This section follows a search for the pressure that brings the maximum zone-centre phonon frequency without LO shift of K3ICl2 (P-6m2) to 255.39 cm⁻¹, with a tolerance of 4.00 cm⁻¹, based on LDA runs in VASP 6.6.1. Runs are available at 0, 2, 4, 6 and 8 GPa and at no other settings, which means the setting in question can only be one of these.

A first calculation at 0 GPa yields 194.57 cm⁻¹. With the first run placed at an extreme setting and its result too low, the remaining choices all lay on one side of it. The search therefore continued with 4 GPa, and the result there was 237.45 cm⁻¹. Drawing a straight line through the two most recent points puts the target at roughly 5.7 GPa, and the run at 6 GPa, the nearest available setting, yields 252.65 cm⁻¹. Since the value is within the tolerance, the search ends at this run, having used three runs in total.

For reference, the runs discussed so far are listed below in chronological order.

```
pressure (GPa)  max. phonon at Γ, no LO shift (cm⁻¹)
0                                             194.57
4                                             237.45
6                                             252.65
```